This section searches 12 crystals that contain sodium for a crystal with a minimum direct gap of 6.8 eV, to within 0.2 eV. Each candidate in turn is calculated in GPAW with HSE06@PBE. For the structures themselves, a prior relaxation with PBEsol was used. The following table gives the mean atomic mass, known already, for all candidates.

```
candidate     structure  mean atomic mass (u)
NaNbO3             Amm2                  32.8
NaSbS3              R3c                  48.2
NaLiB2Cl8          Amm2                  27.9
Na2Li2I2O        I4/mmm                  47.1
Na3SbS3             R3c                  41.0
NaInF4             R-3m                  35.6
Na3LiS4           P-3m1                  25.5
Na2Zn2SiSe         P4mm                  47.3
NaLaZn2Cd2P4         Pm                  64.1
NaClO3           P2_1/m                  21.3
NaCdP            P6_3mc                  55.5
Na2AgI3           P-3m1                  89.1
```

In the search that follows, one guide is the trend seen earlier for crystals that contain sodium: where the mean atomic mass is higher, the minimum direct gap is mostly smaller. The search starts with NaSbS3. Its minimum direct gap is 0.9 eV. The result lies below the target. The next candidate therefore has a lower mean atomic mass, namely NaClO3 at 21.3 u, and gives 6.9 eV. Here the target of 6.8 eV is met, and the crystal in question has been found after two runs.